### Matching a required ionisation energy within films with (100) faces

The search covers 11 films with (100) faces, and ends when a candidate with an ionisation energy of 6.028 eV, within 0.080 eV, is found. Each r2SCAN calculation is done in VASP. These calculations start from structures that had already been relaxed with PBE. Previously calculated values of the band gap are as follows for each candidate.

| candidate | crystal structure | film | band gap (eV) |
|---|---|---|---|
| Al2GaAs3(100) | – | 10 Å, As at the surface | 1.1 |
| In2Se3(100) | Imm2 | 10.4 Å | 1.5 |
| Al6Ga4Sb5As5(100) | – | 8 Å, Sb at the surface | 0.8 |
| In5As4P(100) | I-4m2 | 6.5 Å | 0.8 |
| Cd3Se2S(100) | Imm2 | 6.5 Å | 1.9 |
| Si2C(100) | Imm2 | 9.7 Å | 0.7 |
| Pd2TeSe3(100) | P2_1 | 18.2 Å | 0.6 |
| SrHfO3(100) | I4/mcm | 5.8 Å | 4.1 |
| ZrGeO4(100) | I-4m2 | 7.7 Å | 3.2 |
| Al2SeS(100) | Pmn2_1 | 11.2 Å | 1.5 |
| HfO2(100) | Pca2_1 | 10.5 Å | 4.6 |

The choice is guided by earlier results for films with (100) faces: in these, the ionisation energy is mostly higher where the band gap is larger. The first candidate is Si2C(100), with an ionisation energy of 5.563 eV. The value is below the target. The next candidate has a larger band gap: In2Se3(100), at 1.5 eV, which gives 5.922 eV. Since this lies below the target, the next candidate is Cd3Se2S(100), with a larger band gap of 1.9 eV. It gives 5.992 eV. This is the crystal being sought, so the search ends here.